What strain along [010] under uniaxial stress brings the density of WO3 (P2_1/c) to 7.37 g/cm³? We accept anything within 0.02 g/cm³ and find it with PBEsol calculations in Quantum ESPRESSO. Keep in mind that runs are possible only at -4.5, -3, -1.5 and 0 %, and at no other setting.

Starting at -1.5 %, we get 7.25 g/cm³. The value so far is too low. We know that stretching a crystal usually lowers its density, so the next setting should be on the side this points to. That is -3 %, and it gives 7.38 g/cm³. That falls within the tolerance, so we are done.